At what strain along [001] under uniaxial stress does the density of LuGa5Co (P4/mmm) come to 8.174 g/cm³ (within 0.005 g/cm³)? To find out, we ran PBE calculations in VASP. Only a fixed set of settings is available for runs, namely -3, -2, -1 and 0 %.

The first result, at -3 %, is 8.238 g/cm³. We know that stretching a crystal usually lowers its density. With the current value too high, that points toward -1 %, which comes out at 8.171 g/cm³. With that, the result is inside the tolerance and no further runs are needed. Interpolating between the runs, we would expect exactly 8.174 g/cm³ at about -1.09 %.